We want the volume per atom of Hf3N2 (R3m) to come to 13.94 Å³, within 0.03 Å³, and ask which biaxial strain in the (0001) plane achieves this. The answer comes from MACE-MPA-0 calculations in MACE. Only the settings -0.75, 0, +0.75 and +1.5 % are open to calculation, and no values in between can be tried.

The first run, at 0 %, gives 13.89 Å³.

So far the value is too low. Physics gives a clear hint here: stretching a crystal usually gives it more volume. Following that hint, we move to +0.75 % and obtain 14.03 Å³.

The target of 13.94 Å³ lies between the results for 0 % and +0.75 %, two neighbouring settings, but neither result is within the tolerance. The closer of the two is 0 %, with 13.89 Å³. A straight line between the two results reaches the target at about +0.27 %.